### Finding the biaxial strain in the (0001) plane that gives Ni3Pd3Si2Ge (P-6) the wanted mean nearest-neighbour distance

Goal: find the biaxial strain in the (0001) plane at which Ni3Pd3Si2Ge (P-6) has a mean nearest-neighbour distance of 2.3492 Å, give or take 0.0020 Å. Method: PBEsol in GPAW. The runs are limited to the following settings: -3, -2, -1 and 0 %.

Starting at -3 % gives 2.3335 Å. Stretching a crystal usually moves its atoms apart. Given that the value is too low, -2 % is the sensible next setting, and it gives 2.3487 Å. That meets the target of 2.3492 Å within the tolerance. The search is finished.